# Finding the biaxial strain in its plane at which LaBiS2O (single layer) reaches a target ionisation energy

Sought: the biaxial strain in its plane that brings the ionisation energy of LaBiS2O (single layer) to 5.54 eV, within 0.01 eV. Each run uses HSE06@PBE in GPAW. Before these calculations, all structures had been relaxed with PBE. The choice is limited to -1.6, -0.8, 0, +0.8 and +1.6 %, since calculations are possible at these settings and at no others.

The first run, at -1.6 %, gives 5.41 eV. The opening run, at the extreme setting, gave a value below the target. That leaves settings on a single side, and -0.8 % came next, with a result of 5.47 eV. Drawing a straight line through the last two results puts the target near +0.13 %. The run at 0 %, the nearest setting, gives 5.54 eV. This is within the tolerance. The search is complete after three runs.